The task is to find the pressure at which the density of KNbO3 (R3m) reaches 4.562 g/cm³, within 0.010 g/cm³. Each run is an optB88-vdW calculation in CP2K 2026.2. The workflow accepts 0, 2, 4 and 6 GPa as settings and no others.

The first run, at 6 GPa, gives 4.689 g/cm³. It is known that pressure raises the density. As the value so far is too high, 4 GPa is the appropriate next setting. It yields 4.631 g/cm³.

From the last two runs, a linear estimate places the target at about 1.6 GPa. At 2 GPa, the nearest setting available, the result is 4.568 g/cm³. This is within the tolerance of the target, and the search ends after three runs.